Finding a crystal with a set longitudinal speed of sound among crystals of space group P4/mmm

We have 14 crystals of space group P4/mmm and want one with a longitudinal speed of sound of 5.71 km/s, allowing 0.10 km/s. Calculations with PBEsol in the unnamed plane-wave code are made for one candidate at a time.

Earlier calculations give the following values of volume per atom for the candidates.

\begin{tabular}{lr}
\hline
candidate & volume per atom (Å³) \\
\hline
RuW & 14.54 \\
Mn4Co3Ni & 11.29 \\
Al3Ag & 16.25 \\
AgPd & 15.51 \\
Cu2RuMo & 12.92 \\
Al3Cu & 14.67 \\
TiTa2Ru3 & 15.01 \\
Ta2PtW & 16.42 \\
ZrTi2VN4 & 9.86 \\
NiSiGe & 14.12 \\
TaNb & 17.59 \\
TaMo7 & 15.58 \\
TaVC2 & 10.00 \\
BaSrBiCl & 36.60 \\
\hline
\end{tabular}

Among crystals of space group P4/mmm, a larger volume per atom has mostly gone together with a lower longitudinal speed of sound in earlier results, and this guides our choice. The search opens with Mn4Co3Ni. Its longitudinal speed of sound is 6.40 km/s. The value lies above the target. Moving to a larger volume per atom, we calculate NiSiGe, whose volume per atom is 14.12 Å³, and get 5.58 km/s. A straight line through the last two results puts the target at a volume per atom of about 13.67 Å³. Among the crystals left, Cu2RuMo comes nearest, with 12.92 Å³, and it gives 5.69 km/s. This value is within the tolerance, so this crystal is the one we wanted.